We sought, among 10 crystals of space group R3, one with a Young's modulus of 182.21 GPa, within 5.00 GPa. The Young's modulus was calculated for one candidate at a time, using SevenNet-l3i5 in SevenNet. For each candidate, the table below lists the volume per atom from earlier calculations.

```
candidate    volume per atom (Å³)
Co3NiSi3Ge                 11.388
NaAgBi2O6                  15.182
Co3IrSi3Ge                 11.999
Co3PdSi4                   11.747
ScHfTiCuO6                 11.764
Ti2Al9NiPt3                16.494
Li2NbBiO6                  12.392
MgHgGeSnO6                 11.916
Ga3InO6                    10.812
Ca2MgZn3O6                 13.993
```

Among crystals of space group R3, a larger volume per atom has mostly gone with a lower Young's modulus in earlier results. The search was guided by this relation.

The first candidate, Li2NbBiO6, gives a Young's modulus of 52.11 GPa. With the value below the target, we turned to Co3NiSi3Ge, whose volume per atom is smaller at 11.388 Å³, giving 170.18 GPa. The result falls short of the target. Moving to a smaller volume per atom, we calculated Ga3InO6 (10.812 Å³) and obtained 193.42 GPa. With the results in hand and the search rule applied, the wanted crystal is expected to have a volume per atom between 10.812 Å³ and 11.388 Å³. Among the candidates not yet tried, none lies in that range, and the search therefore ends here. The closest value was found for Ga3InO6, namely 193.42 GPa.